We looked for the biaxial strain in the (001) plane that brings the volume per atom of SiC (Amm2) to 11.327 Å³, with a tolerance of 0.020 Å³, using PBEsol in GPAW. The runs were limited to 0, +1, +2 and +3 %, so no other settings were available to us.

The first run, at 0 %, gives 10.901 Å³. Our current value is too low. From physics we expect that stretching a crystal usually gives it more volume. Following that, we chose +1 %, and it gave 11.049 Å³. Following a straight line through the two latest points, the target should be at roughly +2.9 %. At +3 %, the closest setting available, we get 11.339 Å³. We stopped here, since this result is within the tolerance. In total the search took three runs.